To find which of 12 crystals of space group P-3m1 has a Young's modulus of 56.87 GPa within 10.00 GPa, candidates are calculated one at a time with PET-MAD-S 1.6 in UPET.

For each candidate, the volume per atom is already known from earlier calculations:

| candidate | volume per atom (Å³) |
|---|---|
| Sn3SeS2 | 25.6 |
| Cd2PbSe3 | 25.0 |
| Hf4Al2CN | 16.0 |
| Ag2AuSn | 19.4 |
| Al2W4CN | 12.8 |
| Ti3V3Al2C4 | 11.7 |
| Hf2TiC3 | 11.8 |
| Nb4Ru2CN | 13.8 |
| Pb3SeS2 | 27.7 |
| ZrNbN2 | 11.5 |
| MgPb2Se3 | 26.4 |
| Ge3SeS2 | 20.7 |

Earlier results for crystals of space group P-3m1 show that those with a larger volume per atom mostly have a lower Young's modulus. This guides the choice of the next candidate.

The search starts with Hf4Al2CN, whose Young's modulus comes out as 272.93 GPa. That is too high, so a crystal with a larger volume per atom comes next: MgPb2Se3, whose volume per atom is 26.4 Å³. It gives 67.65 GPa. A straight line through the last two results puts the target at a volume per atom of about 26.9 Å³. Among the crystals left, Pb3SeS2 comes nearest, at 27.7 Å³, and gives 66.07 GPa. With this result the target is met, and the search among the crystals is complete.